The task is to find the strain along [001] under uniaxial stress that brings the transverse strain of PdPtSe4 (P2_1/c) to 0.39 %, within 0.10 %. Each run is a PBEsol calculation in GPAW. Only the settings -1.6, -0.8, +0.8 and +1.6 % are open to us.

First run: at +0.8 %, the result is -0.33 %. At this point the value is too low. A known fact helps here: a crystal that is stretched in one direction usually shrinks across it. It points the search toward -1.6 %. The value for -1.6 % is 0.64 %.

By a linear estimate, the target lies at about -0.98 %. The nearest setting available is -0.8 %, which yields 0.32 %. This meets the target within the tolerance. The search took three runs.